This search goes through 12 crystals of space group P4/mmm to find a density of 8.8 g/cm³, within 0.4 g/cm³. We calculate the density with SevenNet-0 in SevenNet 0.13.0 for one crystal at a time. The following table shows the mean atomic mass, known in advance for every candidate.

| candidate | mean atomic mass (u) |
|---|---|
| TaAlRu2 | 102.5 |
| MnCo | 56.9 |
| TaCo2Cu | 90.6 |
| MgZrAl2O6 | 26.5 |
| TaVC2 | 64.0 |
| Ru2Ge3SnO9 | 45.5 |
| Ba4ScTa2SbO12 | 63.5 |
| SrZrAl2O6 | 32.9 |
| TaNbW2 | 160.4 |
| Al2Pt8Te | 158.4 |
| CaZrAl2O6 | 28.1 |
| TiNbC2 | 41.2 |

The choice follows a trend from earlier results for crystals of space group P4/mmm: those with a higher mean atomic mass mostly have a higher density. For TaNbW2, the first candidate, the calculated density is 15.6 g/cm³. The result lies above the target. We therefore turn to TaVC2, whose mean atomic mass of 64.0 u is lower, and obtain 10.4 g/cm³. A straight line through the last two results puts the target at a mean atomic mass of about 34.3 u. Among the crystals left, SrZrAl2O6 comes nearest with 32.9 u, and it gives 5.3 g/cm³. The last two points, on a straight line, place the target near a mean atomic mass of 54.2 u. We choose MnCo, whose mean atomic mass of 56.9 u comes closest, and obtain 9.0 g/cm³. The crystal thus fulfils the condition, and the search ends after four runs.